Calculations with r2SCAN in VASP search 13 crystals that contain oxygen for a mean nearest-neighbour distance of 2.134 Å, within 0.010 Å. One candidate is calculated at a time.

The table below gives the known mean atomic mass of every candidate.

| candidate | structure | mean atomic mass (u) |
|---|---|---|
| Nb3WO8 | P2/m | 49 |
| Cs2O | R-3m | 94 |
| MgZn4CdO6 | P2/m | 41 |
| Ba2GePbO6 | P4/mmm | 65 |
| SnC3O8 | C2 | 24 |
| CaMg2WO6 | P2_1/c | 37 |
| Zr2TiSnO8 | C222 | 40 |
| CaWO3 | cubic perovskite | 54 |
| KSrZrNbO6 | P4/nmm | 41 |
| PbTiO3 | P4mm | 61 |
| Sc2TaNbO8 | I-4 | 41 |
| WMoO6 | P4/mmm | 47 |
| Mg2GeSnO6 | Cc | 34 |

Earlier results for crystals that contain oxygen suggest a rule. A higher mean atomic mass mostly comes with a larger mean nearest-neighbour distance. Candidates were chosen with this in mind.

Nb3WO8 is calculated first. Its mean nearest-neighbour distance comes out as 1.994 Å. This falls short of the target. CaWO3 is chosen next, since its mean atomic mass of 54 u is higher. The result is 2.138 Å. This crystal is the one sought. The search needed two runs in total.